Finding a target estimated Vickers hardness within crystals of space group Pm

Which of 13 crystals of space group Pm has an estimated Vickers hardness of 6.45 GPa, within 0.10 GPa? I calculate the estimated Vickers hardness with MACE-MPA-0 in MACE 0.3.16, one candidate at a time. Earlier calculations provide the formation energy for each candidate, as follows.

| candidate | formation energy (eV/atom) |
|---|---|
| Si10GeSn | 0.0526 |
| Ga3InSbAs2P | −0.2249 |
| Al2Ga2SbAs3 | −0.3460 |
| SiGeSn2 | 0.1044 |
| Al5InP4N2 | −0.6011 |
| GaIn5Sb2As4 | −0.2018 |
| Ga7InAs8 | −0.3300 |
| Al2Ga2Sb3As | −0.2059 |
| Si4Sn3C | 0.2763 |
| Ga4Sb2AsP | −0.2461 |
| AlGa2As2P | −0.4263 |
| AlGa2SbAs2 | −0.2972 |
| AlGa2InSb3P | −0.1683 |

In earlier results for crystals of space group Pm, the estimated Vickers hardness mostly falls as the formation energy rises, so a higher formation energy points to a lower estimated Vickers hardness. I picked candidates on that basis.

Starting with Si4Sn3C, I obtain an estimated Vickers hardness of 3.95 GPa. Too low, so next comes Ga4Sb2AsP with a lower formation energy of −0.2461 eV/atom, giving 4.47 GPa. To bring the value up, I pick Al5InP4N2, with a lower formation energy (−0.6011 eV/atom), and get 6.39 GPa. It matches the target of 6.45 GPa, so the search ends with this crystal.